Pressure needed for a target volume per atom of In2SeS (Pmn2_1)

The question is at which pressure the volume per atom of In2SeS (Pmn2_1) comes to 24.83 Å³, within 0.30 Å³. The runs use PBE in VASP. Only the settings 0, 2, 4 and 6 GPa can be computed.

The first run, at 0 GPa, gives 27.63 Å³. The value is too high. We know that pressure lowers the volume per atom. So we move to 4 GPa. The result is 23.47 Å³. Drawing a straight line through the last two results points to about 2.7 GPa. The next run is at 2 GPa, the nearest possible. It gives 24.81 Å³. The target 24.83 Å³ is met within the tolerance. The search ends here.